Which of 10 crystals of space group P4/nmm has an elastic constant C44 of 83 GPa, within 4 GPa? The elastic constant C44 is calculated for one candidate at a time with PBEsol in VASP 6.6.1. The volumes per atom of the candidates come from earlier calculations. They are as follows.

| candidate | volume per atom (Å³) |
|---|---|
| RbLiSe | 25.79 |
| LiMgBi | 22.66 |
| SrHF | 16.12 |
| ZrSiO | 13.02 |
| NbAsO5 | 12.99 |
| Cu2Sb | 15.80 |
| ZrSiS | 16.60 |
| ZrNiGe2 | 15.79 |
| ZrSiSe | 17.98 |
| MgInBi | 27.89 |

Earlier data on crystals of space group P4/nmm link the volume per atom to the elastic constant C44. A larger volume per atom there mostly means a lower elastic constant C44. This directs the search.

The first run is for LiMgBi. Its elastic constant C44 is 24 GPa. Below the target. The search turns to ZrNiGe2, whose volume per atom is 15.79 Å³, a smaller value. Its result is 100 GPa. The last two points, joined by a straight line, reach the target near a volume per atom of 17.33 Å³. ZrSiSe is the nearest candidate left (17.98 Å³). It gives 89 GPa. This search ends with no crystal found. It used three runs. The wanted volume per atom is expected between 17.98 Å³ and 22.66 Å³, based on the results and the search rule. The candidates not yet computed all fall outside that range. The best result is 89 GPa, obtained for ZrSiSe.